Finding the pressure at which InAg3O2 (Cmme) reaches a target volume per atom

The task is to tune the pressure for InAg3O2 (Cmme) until its volume per atom is 17.93 Å³, give or take 0.10 Å³. Each run is a PBEsol calculation in the unnamed plane-wave code. Only 0, 2, 4, 6 and 8 GPa can be used as settings.

Starting at 4 GPa gives 16.16 Å³. We try 2 GPa next, because the value is too low and pressure lowers the volume per atom. The run gives 16.96 Å³. Draw a straight line through the last two points. It hits the target near -0.4 GPa. The next run is at 0 GPa and gives 17.98 Å³. This is within the tolerance. The search ends after three runs.